A value of the pressure is looked for at which the minimum direct gap of PbAsO3 (Fm-3m) lies within 0.004 eV of 1.190 eV. The calculations are done in VASP with PBEsol. Calculations can be run only at the following settings: 0, 2, 4 and 8 GPa.

First, the calculation is run at 0 GPa, giving 1.164 eV. A value that is too low was found at the first setting, which lies at the edge of the available range. All remaining candidates are on one side of it. 4 GPa is therefore chosen, and the result is 1.211 eV. A straight line through the last two runs reaches the target at about 2.2 GPa. The nearest setting available is 2 GPa, where 1.188 eV is obtained. The result is close enough to the target, 1.190 eV, and no further runs are needed. In total, three runs were made.